There are 14 crystals of space group C2/m to choose from. The aim is a formation energy of -0.542 eV/atom, within 0.090 eV/atom. Candidates are calculated one after the other with r2SCAN in VASP. We begin with known results. Earlier calculations provide the mean nearest-neighbour distance of each candidate, as listed below.

| candidate | mean nearest-neighbour distance (Å) |
|---|---|
| Na2Ag4S3 | 2.58 |
| Ca10ZnCdO12 | 2.35 |
| Hf4ZnPt | 2.86 |
| Al3NiPtRu | 2.55 |
| YCu3Au2O6 | 1.88 |
| Sc5Al3N8 | 2.14 |
| CaFeClO2 | 2.17 |
| Ge4TeSeS2 | 2.72 |
| Ge3SnSe4 | 2.75 |
| Sc3In2N5 | 2.25 |
| Mg3Zn2Hg3S8 | 2.40 |
| YAl2InN4 | 2.12 |
| La2AlCu3O6 | 1.93 |
| HfTaC2 | 2.25 |

Earlier results suggest a rule that holds for crystals of space group C2/m. Where the mean nearest-neighbour distance is larger, the formation energy is mostly higher as well. We follow this rule in choosing candidates.

We begin with Mg3Zn2Hg3S8. The result is -0.832 eV/atom. The value is too low. A larger mean nearest-neighbour distance is called for, so Al3NiPtRu comes next (2.55 Å). The result is -0.864 eV/atom. Contrary to the guide, Al3NiPtRu took us further from the target. Evidently the mean nearest-neighbour distance does not decide everything. We go on. Since the value falls short of the target, we turn to a crystal with a larger mean nearest-neighbour distance, Ge4TeSeS2 (2.72 Å). Its result is -0.079 eV/atom. Drawing a straight line through the last two points, we expect the target at a mean nearest-neighbour distance of roughly 2.62 Å. We take Na2Ag4S3 (2.58 Å), the nearest remaining. The result is -0.528 eV/atom. The result matches the target of -0.542 eV/atom. This crystal is the one sought.